Our aim is to find the pressure at which Zn2CdHgS4 (P3m1) has a volume per atom of 22.28 Å³, within 0.09 Å³. To this end we carry out a series of Stillinger-Weber calculations in LAMMPS 22 Jul 2025. The only settings at which we can run the calculation are 0, 2, 4, 6 and 8 GPa.

The first run, at 4 GPa, gives 21.28 Å³. We know that pressure lowers the volume per atom. With the current value too low, this points us toward 0 GPa, and the run there gives 22.24 Å³. The result therefore lies close enough to the target of 22.28 Å³, and we stop after two runs.